The task is to find, among 8 crystals that contain nitrogen, one whose band gap is 3.6 eV to within 0.1 eV. Each candidate is calculated in turn with HSE06 in the unnamed plane-wave code. The crystal structures used here had been relaxed beforehand with r2SCAN+D3(BJ).

To guide the search, we use the mean atomic mass of each candidate, which is already available:

| candidate | structure | mean atomic mass (u) |
|---|---|---|
| AlB5AsN5 | Cm | 19 |
| Al2PN | P-6m2 | 25 |
| AlB3SbN3 | Pmm2 | 28 |
| GaB5AsN5 | P1 | 22 |
| AlB3PN3 | Pmm2 | 17 |
| AlBN2 | Imm2 | 16 |
| In2PN | P-6m2 | 69 |
| AlB3AsN3 | Pmm2 | 22 |

Among crystals that contain nitrogen, a higher mean atomic mass mostly goes with a smaller band gap, according to earlier results. This helps us choose the next candidate.

We start with AlB3PN3. The calculation gives 2.4 eV. The result is below the target. The next candidate should have a lower mean atomic mass, so we take AlBN2 (16 u) and obtain 3.6 eV. This crystal meets the requirement, and we stop here after two runs.